This search looks for the pressure at which CoNi2B3 (C2/m) has a lattice parameter c of 8.915 Å, within 0.003 Å. Each run uses PET-OMat-S in UPET. Runs are available only at 0, 1.5, 3 and 6 GPa.

The search starts at 0 GPa. The result is 8.976 Å. So far the result is too high. Because pressure usually shortens the lattice parameters, the search moved to 1.5 GPa. That run gave 8.960 Å.

A straight line through the last two results meets the target near 5.7 GPa. The run at 6 GPa gives 8.916 Å. No further runs are needed. The tolerance is met.